# HfSeS (P-3m1): setting the volume per atom by biaxial strain in the (0001) plane

The aim is to find the biaxial strain in the (0001) plane at which the volume per atom of HfSeS (P-3m1) reaches 22.31 Å³, to within 0.08 Å³. Calculations with PBE+D3(BJ) in VASP are used for this. The choice of setting is confined to -4.5, -3, -1.5 and 0 %.

First run: 22.84 Å³ at 0 %. With the result too high and given that stretching a crystal usually gives it more volume, the search moves to −1.5 %: 22.30 Å³. The result is close enough to the target, and no further runs are needed. For exactly 22.31 Å³, interpolation between the runs gives a setting of about −1.47 %.